The task is to find the pressure at which Ba3SrNb2O9 (P6_3/mmc) has a mean nearest-neighbour distance of 2.1637 Å, within 0.0010 Å. I use PBE in Quantum ESPRESSO for the calculations. Keep in mind that the calculations cover just 0, 2, 4 and 6 GPa. Values in between were not computed.

Starting at 0 GPa, I obtain 2.1723 Å.

The value so far is too high. Since pressure usually brings the atoms closer together, I know which side to search on, and I try 2 GPa next. It gives 2.1637 Å. The result lies within the tolerance, so I am done after two runs.